Finding the volume per atom that sets the pressure of ZrC (rock salt)

The goal is a pressure of -2.4 GPa for ZrC (rock salt), within 0.6 GPa. We vary the volume per atom and calculate with revPBE+D4 in VASP 6.6.1. Calculations are available only at 12.309, 12.745, 12.981 and 13.078 Å³.

The search begins at 12.745 Å³, with a result of 1.6 GPa. The value so far is too high. Since a smaller volume means a higher pressure, the next run uses 12.981 Å³. It gives -2.5 GPa. The target is reached within the tolerance. In total, two runs were made. An interpolation between the runs places exactly -2.4 GPa at about 12.9752 Å³.